We want to find the biaxial strain in the (0001) plane at which the band gap of AlGa4P4N (R3m) comes to 0.259 eV, to within 0.020 eV, and use r2SCAN calculations in the unnamed code for this purpose. We cannot choose the setting freely, because runs are possible only at -4.5, -3, -1.5 and 0 %.

Our first run is at 0 %. It gives 0.602 eV. Since the first run, made at the end of the range, gave a value that was too high, every setting that could lower it lies on the same side. We take −3 % next and find 0.408 eV. A linear estimate based on the last two runs places the target at roughly −5.3 %. At −4.5 %, the closest setting we can use, the result is 0.251 eV. This agrees with the target within the tolerance, which concludes the search.

The table below lists every run described above, in the order in which it was made.

| strain (%) | band gap (eV) |
|---|---|
| 0 | 0.602 |
| −3 | 0.408 |
| −4.5 | 0.251 |